## The band gap across crystals that contain lutetium and the search for a chosen value

The question addressed here is which of 10 crystals that contain lutetium has a band gap of 0.9 eV, within 0.2 eV. The band gap is calculated with PBEsol in VASP 6.6.1 for one candidate at a time. Structural relaxation had been performed earlier with PBE, and the resulting crystal structures were used as they were. Each candidate's mean atomic mass is available beforehand and is given in the following table.

| candidate | structure | mean atomic mass (u) |
|---|---|---|
| LuScAlGaO6 | R3 | 41 |
| Lu4NbAlO10 | Cc | 61 |
| SrLuAl4Ge4 | P2/m | 66 |
| Lu2ScInN4 | R3m | 71 |
| Lu4HfSe4O4 | C2/m | 97 |
| La4Lu2ScAlO12 | Cm | 58 |
| LuZrAu2Pt2 | Cm | 175 |
| LuZrAuPt3 | Cm | 175 |
| Lu4ZrSe4O4 | C2/m | 90 |
| LuAlO3 | C2/m | 50 |

The choice of candidates is guided by earlier results for crystals that contain lutetium, in which the band gap is mostly smaller where the mean atomic mass is higher.

The search begins with La4Lu2ScAlO12, whose band gap comes out as 3.5 eV. The result is too high, so a candidate with a higher mean atomic mass is needed, and Lu4HfSe4O4, at 97 u, gives 0.8 eV. The search therefore ends with this crystal, which matches the target of 0.9 eV after two runs.